The question is: what share of Ga replaced by Al brings the lattice parameter a of GaInSb2 (P3m1) to 4.4849 Å, to within 0.0007 Å? The calculations use r2SCAN in VASP. Runs can be done at 0, 33.3, 66.7 and 100 %, and at no other setting.

We start at 66.7 %. The result is 4.4799 Å. Too low. A single run does not say which way to change the setting, so the next run is at 100 %. It gives 4.4853 Å.

The value is close enough to the target of 4.4849 Å, so no further run is needed. An interpolation between the runs places exactly 4.4849 Å at about 97.5 %.